At which biaxial strain in the (0001) plane does the effective electron mass of TiSiC2 (P6_3mc) reach 0.38 mₑ, within 0.01 mₑ? Calculations with LDA in SIESTA 5.4.2 should answer this. The geometries used here had been relaxed with PBE first. The available settings are -1.5, 0, +1.5 and +3 %, and no others.

We start at 0 % and get 0.36 mₑ.

That falls short of the target. A second run at +3 % should show the direction, and it gives 0.42 mₑ.

The last two runs, joined by a straight line, point to about +1.0 %. So the next run is at +1.5 %, the nearest setting available, and it gives 0.38 mₑ.

This meets the target, and we stop.